### Search among crystals of space group Aem2 that contain selenium for a crystal with the wanted band gap

Candidates come from a set of 9 crystals of space group Aem2 that contain selenium, and PBEsol calculations in GPAW give the band gap of each in turn until one reaches 1.382 eV, within 0.050 eV. Below, each candidate appears with its known mean atomic mass.

```
candidate,mean atomic mass (u)
MgCdSe2,73.66
CdCu2SnTeSe3,90.34
CaZnSnSe4,77.15
ZnIn2Se4,87.27
In2CdSe4,93.99
ZnGa2Se4,74.39
MgZnSnSe4,74.90
GaInHgSe4,100.15
CdAg2SnSe4,95.34
```

For crystals of space group Aem2 that contain selenium, earlier results indicate that the mean atomic mass and the band gap mostly move in opposite directions. The search therefore picks candidates by their mean atomic mass.

For the first candidate, CdCu2SnTeSe3, the calculation yields a band gap of 0.000 eV. Since the value is too low, the next choice is MgCdSe2, with a lower mean atomic mass of 73.66 u. The calculation returns 1.412 eV. That identifies the crystal in question, which ends the search after two runs.